Search among crystals of three elements for a given density

Goal: a density of 9.6 g/cm³, within 0.2 g/cm³, among 11 crystals of three elements. One candidate per run, calculated with rMS-RPBEl in VASP. Known mean atomic mass for all candidates:

```
candidate,structure,mean atomic mass (u)
Ti2TaC3,Immm,52.12
HfPbO3,R3m,86.74
SrPbO3,cubic perovskite,68.56
CdSiAs2,I-42d,72.58
MgSiSe3,R-3,57.86
Sc2TiN3,P-3m1,29.97
ScInCu2,Heusler,71.72
NbCo2Ag,Pm-3m,79.66
HgGeH6,Fm-3m,34.91
CdHgO2,P4/mmm,86.25
YInCu2,Heusler,82.70
```

Within crystals of three elements, candidates with a higher mean atomic mass have mostly shown a higher density in earlier results, which directs the selection.

Run 1: CdHgO2, giving 10.0 g/cm³.

This is too high, so the next candidate has a lower mean atomic mass: NbCo2Ag, with 79.66 u. It gives 9.6 g/cm³.

NbCo2Ag meets the target with 9.6 g/cm³.